**Finding the pressure that gives Na2GeO3 (Cmc2_1) a set lattice parameter c**

VASP calculations with AM05 guide the search. The target is a lattice parameter c of 4.766 Å for Na2GeO3 (Cmc2_1), within 0.020 Å. We vary the pressure. The runs exist for 0, 5, 10 and 15 GPa, and for no other settings.

We start at 0 GPa. The result is 4.951 Å.
Physics points the way here: pressure usually shortens the lattice parameters. With the value too high, we pick 5 GPa. The result is 4.763 Å.
We are within the tolerance now, and the search stops after two runs.
An interpolation gives about 4.92 GPa for exactly 4.766 Å.